The goal is a volume per atom of 23.879 Å³ for Mo2Te3Se (P3m1), within 0.030 Å³. We change the strain along [0001] under uniaxial stress and calculate the volume per atom with rev-vdW-DF2, using VASP. Only the settings -1.6, -0.8, 0, +0.8 and +1.6 % can be used for the runs.

We start at 0 %. The result is 24.047 Å³.

The current value is too high. Because stretching a crystal usually gives it more volume, the next setting is -0.8 %. This run gives 23.884 Å³. We are close enough to 23.879 Å³ now, so we stop. In total we made two runs.